## Zn2SiSnO6 (R3): biaxial strain in the (11-20) plane required for a given static permittivity

Objective: a static permittivity of 20.00 ± 0.20 for Zn2SiSnO6 (R3), reached by adjusting the biaxial strain in the (11-20) plane. Method: PBEsol, run in the unnamed code. Only 0, +1.2, +2.4 and +3.6 % are available as settings for the runs.

The initial calculation is made at +1.2 % and returns 18.68. This is too low, and the direction is not yet known. A second run at +3.6 % gives 21.86. The last two runs, joined by a straight line, point to roughly +2.2 %. Run at +2.4 %: 19.87. This agrees with the target within tolerance, which ends the search.